**Finding the biaxial strain in the (001) plane that gives BN (zinc blende) a chosen maximum zone-centre phonon frequency without LO shift**

In this part I wanted to find out at which biaxial strain in the (001) plane the maximum zone-centre phonon frequency without LO shift of BN (zinc blende) reaches 1083.12 cm⁻¹, within 5.00 cm⁻¹. To answer this I ran calculations with PBEsol in GPAW. I could only run the calculations at -4.5, -3, -1.5 and 0 %.

At 0 %, where I began, the value came out as 1050.78 cm⁻¹. I began with the extreme setting, but the value it gave was too low. All remaining settings lay on one side of it. With -1.5 % I obtained 1084.37 cm⁻¹. Since this lies within the tolerance, I took it as the final result and stopped.